# Looking through films that contain antimony for a target work function

You wanted to know which of the 11 films that contain antimony has a work function of 4.704 eV, within 0.030 eV. Since the work function has to be calculated for one candidate at a time, I ran them one after another with PBEsol in VASP. Each candidate's mean nearest-neighbour distance was already available from earlier calculations, and the table below lists them.

\begin{tabular}{lrrr}
\hline
candidate & crystal structure & film & mean nearest-neighbour distance (Å) \\
\hline
InPt4Sb(010) & C2/m & 5.9 Å & 2.6195 \\
Ga2InBiSb2(11-20) & P3m1 & 6.7 Å & 2.6967 \\
MgSb2(001) & P2\_1/m & 8.4 Å & 2.8740 \\
Al2Ga3Sb4P(100) & Imm2 & 6.4 Å & 2.5668 \\
Os3Bi2Sb4(100) & – & 9 Å, Bi at the surface & 2.5915 \\
Fe2Sb3P(010) & – & 13 Å, P at the surface & 2.3854 \\
BiSb(001) & P2/c & 6.4 Å & 2.9071 \\
NbSb2(110) & C2/m & 10.0 Å & 2.8153 \\
VGaSb(0001) & P3\_112 & 4.6 Å & 2.5138 \\
MnSb(11-20) & NiAs type & 6.0 Å & 2.6573 \\
InAg4Sn2Sb(010) & – & 10 Å, Sb at the surface & 2.8181 \\
\hline
\end{tabular}

Earlier results for films that contain antimony show that those with a larger mean nearest-neighbour distance mostly have a smaller work function, and I used this to guide the choice.

My first choice was InAg4Sn2Sb(010), and its work function turned out to be 4.273 eV.

This was too low, which called for a smaller mean nearest-neighbour distance. I chose Os3Bi2Sb4(100) at 2.5915 Å, and the result was 4.389 eV.

To bring the value up, the next candidate needed a smaller mean nearest-neighbour distance, so I took Fe2Sb3P(010) (2.3854 Å), which gave 4.685 eV.

That matches 4.704 eV, so this crystal is the one the search was after.